**The minimum direct gap of crystals that contain strontium and the search for a target value**

We look among 12 crystals that contain strontium for one with a minimum direct gap of 3.42 eV, within 0.20 eV. The minimum direct gap is calculated with TASK in GPAW, one candidate after another. Before these calculations, the structures were relaxed with a different method, PBE. The known values of the mean atomic mass for all candidates are collected in the table below.

```
candidate,structure,mean atomic mass (u)
SrY2Si2,P4mm,64.3
Sr2HfTiO6,Fm-3m,49.8
SrF2,fluorite,41.9
SrIn2As2,P6_3/mmc,93.4
BaSrTi2O6,Fm-3m,41.7
SrTiO3,cubic perovskite,36.7
SrIn2SbP,P6_3mc,94.0
SrSc2Si2,P4mm,46.7
SrCN2,R-3m,31.9
Ba2SrTi3O9,P-3m1,43.3
SrCaMg2H8,P-3m1,15.4
Sr2ZrTiO6,Amm2,41.0
```

For crystals that contain strontium, earlier results indicate that the minimum direct gap is mostly smaller where the mean atomic mass is higher. The choice of candidates follows this trend.

The search opens with SrIn2As2, which gives 0.37 eV.

The result lies below the target, and we therefore turn to a crystal with a lower mean atomic mass: SrY2Si2, whose mean atomic mass is 64.3 u. It gives 1.20 eV.

This is too low, so the next candidate should have a lower mean atomic mass. We take SrSc2Si2, with a mean atomic mass of 46.7 u, and obtain 1.29 eV.

Too low. Following the rule of thumb, we move to a lower mean atomic mass and calculate SrCN2 (31.9 u), which gives 5.93 eV.

Drawing a straight line through the last two results, we expect the target near a mean atomic mass of 39.9 u. The closest remaining candidate is Sr2ZrTiO6 (41.0 u), which yields 3.38 eV.

Since the result falls within the tolerance, the search ends with this crystal.